Finding the pressure that gives Mg2SiO4 (spinel) a chosen lattice thermal conductivity at 300 K

We want the pressure at which Mg2SiO4 (spinel) has a lattice thermal conductivity at 300 K of 31.74 W/(m K), within 0.70 W/(m K). To find it, runs are made with PBEsol in VASP 6.6.1. A run may be requested at 0, 2.5, 5 and 7.5 GPa, but not at any other setting.

Starting at 5 GPa, we obtain 40.43 W/(m K). Too high, then. Since one run alone does not indicate the direction, we make a second at 2.5 GPa and obtain 35.80 W/(m K). A linear estimate from the last two runs puts the target at roughly 0.3 GPa. We therefore run at 0 GPa, the closest available setting, and obtain 31.32 W/(m K). The result falls within the tolerance, so no further runs are needed. In all, three runs were made.